The task is to find one of 14 crystals of space group P4/mmm whose mean nearest-neighbour distance is 2.83 Å, within 0.03 Å. The mean nearest-neighbour distance is obtained from calculations with PET-OMat-S in UPET, made for a single candidate at a time.

For guidance we have the mean atomic mass of each candidate, which is known in advance and given in the following table.

\begin{tabular}{lr}
\hline
candidate & mean atomic mass (u) \\
\hline
Ni3PtSi4 & 60.4 \\
AlCo5Si4 & 43.4 \\
Ti2NbMoN4 & 42.6 \\
ZnAl3Pt12 & 155.5 \\
YIn7N8 & 62.8 \\
FeSi2 & 37.3 \\
KLaTi2Se6 & 74.8 \\
CoWSi2 & 74.7 \\
Mg14MnCuO16 & 22.3 \\
MgZnSeS & 50.2 \\
GaPb2SbO6 & 70.2 \\
Al4CuRu & 45.4 \\
KSn2BiO6 & 58.1 \\
BaGa4Ag3 & 92.5 \\
\hline
\end{tabular}

Among crystals of space group P4/mmm, a higher mean atomic mass has mostly gone together with a larger mean nearest-neighbour distance in earlier results. The search makes use of this tendency. The first candidate is Al4CuRu, whose mean nearest-neighbour distance comes out as 2.52 Å. As the last result is too low, we move to BaGa4Ag3, whose mean atomic mass is higher at 92.5 u, and obtain 2.82 Å. With this value inside the tolerance, the crystal in question has been found.